There are 11 crystals with the cubic perovskite structure to choose from. We want one whose lattice parameter a is 6.2172 Å, to within 0.0700 Å. The lattice parameter a is calculated for each candidate in turn, with SIESTA at the WC level.

We list the mean atomic mass of each candidate, which is already known.

```
candidate,mean atomic mass (u)
SrSnO3,50.87
CsSnBr3,98.27
KSnI3,107.70
BaZrS3,64.95
LiMgF3,17.65
SnPbO3,74.78
KNbO3,36.00
BaTaO3,73.26
SrRuO3,47.34
BaNbO3,55.65
BaZrO3,55.31
```

Earlier results for crystals with the cubic perovskite structure show a trend. Those with a higher mean atomic mass mostly have a larger lattice parameter a. We use this to guide the choice.

1. For KNbO3, the first candidate, we get 3.9908 Å.
2. The result is below the target. The next candidate should have a higher mean atomic mass. We take CsSnBr3, whose mean atomic mass is 98.27 u, and get 5.7610 Å.
3. The value falls short. KSnI3 has a higher mean atomic mass, namely 107.70 u. We calculate it and get 6.1791 Å.

We have our crystal. KSnI3 yields 6.1791 Å, within range of 6.2172 Å, after three runs.